Here is how I searched 9 crystals that contain nitrogen for an electronic permittivity of 2.47, within 0.10. The runs used r2SCAN+D3(BJ) in the unnamed code, one candidate at a time.

Below is what earlier calculations give for the minimum direct gap of each candidate.

```
candidate        minimum direct gap (eV)
CuBC4N4 (P-43m)                     3.61
CuSeCN (P6_3mc)                     2.18
InAlN2 (P-4m2)                      1.58
Na2C2SN2O (Pm)                      4.71
CdCN2 (R-3m)                        2.83
YScInN3 (P3m1)                      2.39
InAlN2 (P3m1)                       1.40
GeN2 (Pa-3)                         3.54
Mg2SiGeN4 (I-4)                     4.20
```

For crystals that contain nitrogen, earlier results show a clear trend. A larger minimum direct gap usually means a lower electronic permittivity. So I picked candidates with that in mind.

The first run was for Mg2SiGeN4. It gave an electronic permittivity of 4.40. The result was above the target. So I went to a larger minimum direct gap and chose Na2C2SN2O (4.71 eV). That gave 2.48. That matches 2.47 within the tolerance. This is the one. It took two runs.